# Search over strain along [100] under uniaxial stress for a target mean nearest-neighbour distance in GaAlAs2 (Cm)

For GaAlAs2 (Cm), the strain along [100] under uniaxial stress was sought at which the mean nearest-neighbour distance equalled 2.4565 Å to within 0.0007 Å. All runs used MACE-MPA-0+D3(BJ) in MACE. Runs were possible only at -1.6, -0.8, 0, +0.8 and +1.6 %.

Run one was done at 0 % and gave 2.4524 Å. The last result was too low. The next setting, +0.8 %, was chosen on the side indicated by the fact that stretching a crystal usually moves its atoms apart. It gave 2.4545 Å. By linear estimate from the two latest runs, the target lay near +1.56 %. The next run used +1.6 % and gave 2.4565 Å. This was within the tolerance, and the search ended after three runs.